**Finding the pressure that gives NiSnPF (P4/mmm) its wanted maximum atomic spin moment**

Calculations with LDA (VWN) in FLEUR MaX-R8.1 tell us at which pressure the maximum atomic spin moment of NiSnPF (P4/mmm) equals 0.603 μB within 0.007 μB. We use crystal structures that PBE relaxed beforehand. Only the settings 0, 4, 8 and 12 GPa are available for a run, and the search stays within them.

We start at 12 GPa and obtain 0.553 μB. The search starts at the end of the available range, but the value there is too low. As a result, every remaining candidate lies on one side, and 4 GPa comes next. It yields 0.619 μB. With the target between the results at 4 GPa and 12 GPa, the next setting is 8 GPa. It returns 0.585 μB. Since 0.603 μB falls between the results of the adjacent settings 4 GPa and 8 GPa, and both lie outside the tolerance, no setting succeeds. The nearest is 4 GPa with 0.619 μB. A linear estimate puts the target at roughly 5.9 GPa.